The target is a volume per atom of 17.59 Å³ for RbBrO3 (R3m), within 0.02 Å³. We calculate with PBEsol in VASP 6.6.1 to locate the biaxial strain in the (0001) plane that gives it. Runs are available at -1, -0.5, 0, +0.5 and +1 % and at no other setting.

Our first run uses 0 % and returns 17.64 Å³. It is known that stretching a crystal usually gives it more volume. As the present result is too high, the search continues with −0.5 % and finds 17.55 Å³. The search ends without a suitable setting. The target of 17.59 Å³ lies between the results for −0.5 % and 0 %, which are neighbours, but neither falls within the tolerance. The closest is −0.5 %, with 17.55 Å³, and a straight line between the two results reaches the target at about −0.28 %.